We want to find, among 10 crystals of space group R3m that contain sulfur, a crystal with an elastic constant C11 of 133 GPa, allowing 2 GPa either way. The elastic constant C11 is calculated one candidate after another with PET-MAD-S 1.6+D3(BJ) in UPET.

We start from what earlier calculations have already established, namely the formation energy of each candidate, given in the table that follows.

| candidate | formation energy (eV/atom) |
|---|---|
| GaAgTeS | −0.422 |
| ZnHgSeS | −0.547 |
| In4TeSe2S | −0.617 |
| Zn2CdHgS4 | −0.775 |
| MgZn4SeS4 | −1.114 |
| Zn3Be2SeS4 | −1.048 |
| Cd7Se2S5 | −0.816 |
| GaInS2 | −0.766 |
| Zn2Cd2SeS3 | −0.885 |
| ZnAlPS | −0.902 |

Earlier results for crystals of space group R3m that contain sulfur show that formation energy and elastic constant C11 mostly move in opposite directions, so that a higher formation energy tends to go with a smaller value of elastic constant C11. We use this to guide the choice among the candidates.

For Zn2CdHgS4, our first candidate, the result is 95 GPa. Since the result is too low, we choose Zn3Be2SeS4, whose formation energy of −1.048 eV/atom is lower. The calculation gives 134 GPa. We have therefore found the crystal we were looking for, after two runs in total.